Among 8 crystals of space group Cmcm, the crystal with a minimum direct gap of 4.0 eV, within 0.1 eV, was searched for by calculating candidates individually with r2SCAN in VASP 6.6.1.

For reference, the previously calculated formation energy of each candidate is given in the table.

| candidate | formation energy (eV/atom) |
|---|---|
| BiPSe4 | -0.13 |
| BaCaZr2O6 | -3.60 |
| ThKCuS3 | -1.71 |
| Li2CrO4 | -2.09 |
| BaZr2SnO6 | -3.14 |
| CsLuCdTe3 | -1.25 |
| CsLuCdSe3 | -1.55 |
| CsLuCdS3 | -1.64 |

The selection relied on a trend seen in earlier results for crystals of space group Cmcm, in which a higher formation energy usually accompanies a smaller minimum direct gap.

The first candidate, Li2CrO4, gave a minimum direct gap of 2.5 eV. Since the value was too low, BaCaZr2O6 was calculated next, its formation energy of -3.60 eV/atom being lower. The result was 4.0 eV. This crystal thus satisfies the target of 4.0 eV and concludes the search.